At which share of Al replaced by In does the Debye temperature of AlFeCo2 (Heusler) come to 453.1 K, within 9.0 K? We answer this with calculations using r2SCAN in the unnamed plane-wave code. We restrict the calculations to the settings 0, 33.3, 66.7 and 100 %, since the setup admits no others.

The first run, at 33.3 %, gives 517.9 K. We are above the target and do not yet know the direction, so we probe 0 %. The result is 593.0 K. From a linear estimate through the last two points, the target lies at about 62 %. At the nearest setting, 66.7 %, we find 452.4 K. At 66.7 % the value is 452.4 K, close enough to 453.1 K. The search takes three runs.